### Searching over thickness of a film with (010) faces for a target band gap in MgZn2CdS4 (Cm)

For MgZn2CdS4 (Cm), we look for the thickness of a film with (010) faces that gives a band gap of 3.03 eV (within 0.01 eV). Calculations with r2SCAN in VASP 6.6.1 will tell us. Our choice is limited to 3.9, 5.9, 7.8 and 9.8 Å. Any other setting is outside what we can compute.

Our starting point is 9.8 Å. There the value is 2.95 eV.

We started at the extreme setting. The value was too low. So we can only move in one direction, and 5.9 Å comes next. It gives 3.05 eV.

The target lies between the results at 5.9 Å and 9.8 Å. So we try 7.8 Å, which lies between them. It gives 3.03 eV.

That is within the tolerance, so the search ends.